I looked for the share of Se replaced by S at which MoTeSe (single layer) has a lattice parameter a of 3.3767 Å, allowing 0.0050 Å either way, using r2SCAN in GPAW. Only the settings 0, 33.3, 66.7 and 100 % can be run, and no values in between.

I began at 66.7 %, which gave 3.3870 Å. Since the value was too high and the direction was not yet known, I made a second run at 33.3 %, obtaining 3.4106 Å.

The value moved the wrong way. Going instead to 100 %, on the opposite side, gave 3.3643 Å. The target of 3.3767 Å falls between the results for the neighbouring settings 66.7 % and 100 %. Since neither result is within the tolerance, no setting qualifies. The best available is 66.7 %, with 3.3870 Å, and a linear estimate between the two results gives about 82 %.